The aim is to find the biaxial strain in the (001) plane at which InAg2IN2 (I-4m2) has a mean nearest-neighbour distance of 2.3673 Å (within 0.0006 Å), using vdW-DF-C09 calculations carried out with SIESTA. Runs are restricted to 0, +0.5, +1 and +1.5 %.

At 0 %, the initial value is 2.3564 Å. Given that stretching a crystal usually moves its atoms apart, and that the value so far is too low, the next setting is +1 %. It gives 2.3636 Å. From a straight line through the two most recent results, the target should be met at roughly +1.51 %. At +1.5 %, the nearest available setting, the result is 2.3674 Å. Thus +1.5 % is the setting sought, with 2.3674 Å, reached in three runs.